We have 13 crystals of space group Cm that contain boron and want one with a formation energy of −0.35 eV/atom, give or take 0.02 eV/atom. The formation energy is obtained from PBEsol calculations in VASP, for one candidate after another.

From earlier calculations, the candidates have these values of volume per atom:

```
candidate   volume per atom (Å³)
In4BSb2P3                 24.970
GeB4                       9.877
FeNiB2                     7.697
GaB4P5                    12.976
InB5As6                   15.621
Ga3B3AsN5                 11.144
In4BSb3As2                28.186
MnCr2CoB2                  8.714
Ga4InBN6                  11.032
Ta3V3B8                    9.342
FeNi3B4                    7.790
AlB5As3N3                 10.391
GaIn4BP6                  21.807
```

We choose with a rule drawn from earlier results for crystals of space group Cm that contain boron: a larger volume per atom mostly means a higher formation energy.

For the first candidate, GaB4P5, the calculation gives −0.31 eV/atom. Too high. The next candidate, Ga3B3AsN5, has a smaller volume per atom (11.144 Å³) and gives −0.35 eV/atom. Since the result lies within the tolerance, this is the crystal sought and no further candidates need checking.